Search among crystals that contain nitrogen for a target effective hole mass

Using RPBE in SIESTA, we searched among 12 crystals that contain nitrogen for one whose effective hole mass is 0.57 mₑ, allowing a deviation of 0.05 mₑ, and calculated the candidates one by one. Structural relaxation had already been carried out with PBEsol before these values were calculated. Previous calculations provide the band gap for all candidates, which are summarised in the table that follows.

| candidate | band gap (eV) |
|---|---|
| Ga3In2BN6 (P3m1) | 0.8 |
| Sc3AlGa2N6 (C2/m) | 0.5 |
| AlGa2In2N5 (R3m) | 0.7 |
| Sc5InN6 (C2/m) | 0.4 |
| Zr3Si2GeN8 (Pm) | 1.7 |
| AlGaInN3 (Cm) | 1.4 |
| ScGa3In2N6 (P3m1) | 0.9 |
| ScGaInN3 (P3m1) | 1.7 |
| Al5InN6 (P3m1) | 1.6 |
| Sc3Al2GaN6 (C2/m) | 0.8 |
| YAl2GaN4 (P-42m) | 2.0 |
| Hf3Si2GeN8 (Pm) | 2.1 |

Within crystals that contain nitrogen, earlier results show the band gap and the effective hole mass rising together for the most part, with a larger band gap mostly meaning a larger effective hole mass, and this informed the order of the search. The search opened with YAl2GaN4, which gave 1.54 mₑ. This is too high, so we turned next to a crystal with a smaller band gap, namely Ga3In2BN6, whose band gap is 0.8 eV. It gave 0.42 mₑ. The last two results, joined by a straight line, suggest a band gap of about 1.0 eV. The nearest remaining candidate is ScGa3In2N6 (0.9 eV), for which we found 0.54 mₑ. That matches the target of 0.57 mₑ, and the search was complete.